Finding a crystal with a given band gap among crystals of 5 elements

The aim is to find which of 14 crystals of 5 elements has a band gap of 3.16 eV, within 0.10 eV. The band gap is calculated with PW91 in SIESTA, one candidate at a time. All crystals were first relaxed with PBEsol, and the calculations were then performed on the relaxed structures. The following table lists the candidates together with their known mean atomic mass.

| candidate | structure | mean atomic mass (u) |
|---|---|---|
| Na3AgSb4Se7S | Cm | 78.05 |
| Na4Zn4SiSe2C | I4mm | 45.96 |
| SrHfNbPbO6 | F-43m | 66.22 |
| BaSrScTaO6 | P4_2/mmc | 54.69 |
| Sn2Pb2TeSe2S | P4/mmm | 121.18 |
| Cs6Y2ScAs3Se3 | P-62m | 98.79 |
| PdPtTeSeS2 | P1 | 95.37 |
| RbLiTaNbO6 | R3m | 46.23 |
| HfTiSiSnO8 | I-4m2 | 41.76 |
| NaLiTaNbO6 | R3 | 39.98 |
| La3Sc2Al2BiO12 | P-4 | 48.08 |
| PdPt3Te2Se2S4 | P1 | 102.75 |
| Na2Ag2Sb4Se7S | Cm | 83.35 |
| MgCd3SiSnO8 | R3m | 45.45 |

Among crystals of 5 elements, a higher mean atomic mass has mostly gone together with a smaller band gap in earlier results, and the search uses this as a guide.

We begin with PdPt3Te2Se2S4, for which the calculation gives 0.91 eV.

The result lies below the target, so the next choice is BaSrScTaO6, with a lower mean atomic mass of 54.69 u. This gives 3.11 eV.

That value is close enough to the target of 3.16 eV, so this crystal is the one sought.